Out of 14 crystals that contain tantalum we seek one whose formation energy is -2.467 eV/atom to within 0.100 eV/atom, computing the formation energy for one candidate at a time with PBE in Quantum ESPRESSO.

Earlier calculations give the volume per atom for every candidate, as the following table shows.

```
candidate,structure,volume per atom (Å³)
TiTa2NbAl12,Pmmm,15.94
LiTaO3,Amm2,12.48
TaSbS2,P-6m2,21.14
TaBiO4,I4_1/a,13.79
TaV3O8,Cmmm,10.54
Ta2SiGe,Immm,16.43
TaSiC2,P6_3mc,12.44
TiTaMo2,Heusler,16.35
TaNb3N4,Pmm2,10.72
TiTa3C4,Pmmm,10.96
TaV2N3,P-6m2,9.46
TaNbIrRu5,Pmm2,14.80
ZrTaCN,R3m,11.74
Ca2TaAlO6,P4/mmm,11.78
```

The choice of candidates is guided by a trend seen in earlier results for crystals that contain tantalum: where the volume per atom is larger, the formation energy is mostly higher as well. The first run is for TiTa3C4 and gives -0.760 eV/atom. Since the value is too high, the next crystal should have a smaller volume per atom. The choice is TaV3O8, at 10.54 Å³, and it yields -2.490 eV/atom. This value satisfies the tolerance, and the search among the crystals stops with this one.